At which biaxial strain in the (0001) plane does the volume per atom of SiO2 (P6_422) reach 13.56 Å³, give or take 0.02 Å³? Calculations with Vashishta in LAMMPS can answer that. The choice is limited to the settings that can actually be calculated, namely -1.6, -0.8, 0, +0.8 and +1.6 %.

We start at -1.6 % and get 13.08 Å³. With the current value too low, we can use a simple physical fact. Stretching a crystal usually gives it more volume. Following this, the search moves to -0.8 % and obtains 13.20 Å³. A straight line through the last two runs reaches the target at about +1.60 %. The nearest available setting is +1.6 %, which gives 13.56 Å³. With this result inside the tolerance, the search is complete after three runs.